Worked problem: a target density of states near the Fermi level among crystals that contain tantalum

Using PBE in ABINIT 10.8.3, candidates among 10 crystals that contain tantalum are calculated one by one until one has a density of states near the Fermi level within 0.040 states/eV per atom of 1.517 states/eV per atom.

From earlier calculations, the candidates have the volumes per atom shown in the table.

| candidate | volume per atom (Å³) |
|---|---|
| TaNb (CsCl type) | 18.22 |
| Ta2NbRu3 (P4/mmm) | 16.12 |
| TaSi (I-4m2) | 16.91 |
| TiTaAlCo (Pmmm) | 14.87 |
| Ta2NbN3 (P-62m) | 11.51 |
| TaW3 (Ama2) | 16.88 |
| TaN (WC type) | 10.92 |
| TaNbMo (P3m1) | 17.31 |
| TaAlRu2 (P4/mmm) | 14.81 |
| TaRu3N4 (P-3m1) | 10.90 |

To choose the next candidate, use the trend seen earlier for crystals that contain tantalum: those with a larger volume per atom mostly have a higher density of states near the Fermi level.

1. First comes TaN. Its density of states near the Fermi level is 0.034 states/eV per atom.
2. Since the value is too low, the search moves to a larger volume per atom. The choice is TaNb (18.22 Å³), which gives 1.504 states/eV per atom.

Match found. The search is complete after two runs.